## A search of gallium-doped crystals that contain silicon for a given substitution energy

Goal: a substitution energy of -0.27 eV, within 0.06 eV, among 10 gallium-doped crystals that contain silicon. Candidates are run singly with r2SCAN in VASP 6.6.1. The table lists the change in volume per atom of every candidate, taken from earlier calculations.

| candidate | crystal structure | defect | change in volume (%) |
|---|---|---|---|
| SiGe3O8 | R-3 | Ga-doped, cell of 24 atoms | 1.13 |
| Si2Ge3C | P3m1 | Ga-doped, cell of 24 atoms | 0.01 |
| Si7Ge6C | R3 | Ga-doped, cell of 28 atoms | 0.44 |
| CaSi2 | R-3m | Ga-doped, cell of 24 atoms | 0.85 |
| Si4Ge3Sn | Cm | Ga-doped, cell of 32 atoms | -1.50 |
| SiGeO4 | P-42_1m | Ga-doped, cell of 24 atoms | 1.11 |
| Si13Ge3 | Cm | Ga-doped, cell of 32 atoms | 0.46 |
| PdSi | P2_13 | Ga-doped, cell of 32 atoms | -0.06 |
| Si3Sn | P-4m2 | Ga-doped, cell of 32 atoms | -1.49 |
| Si2GeC | P3m1 | Ga-doped, cell of 36 atoms | 0.44 |

Among gallium-doped crystals that contain silicon, a larger change in volume per atom has mostly gone with a higher substitution energy in earlier results. The search uses this to choose candidates.

Ga-doped PdSi is calculated first and gives -0.93 eV.

The value is too low. Ga-doped CaSi2, whose change in volume per atom is larger at 0.85 %, gives -0.30 eV.

The result lies within the tolerance, so the search stops at this crystal.